The task was to find the pressure that brought the density of BaPbSO2 (P4/mmm) to 6.686 g/cm³, within 0.020 g/cm³. Calculations were done with PBE in VASP. The search was limited to the settings for which runs were possible, namely 0, 1.5, 3 and 4.5 GPa.

At 0 GPa, the first result was 6.552 g/cm³.

3 GPa came next and gave 6.824 g/cm³. It was chosen because the value had been too low and pressure raises the density.

A straight line through the last two runs reached the target at about 1.5 GPa. The nearest available setting was 1.5 GPa, which gave 6.694 g/cm³.

This met the target of 6.686 g/cm³ within the tolerance after three runs in total.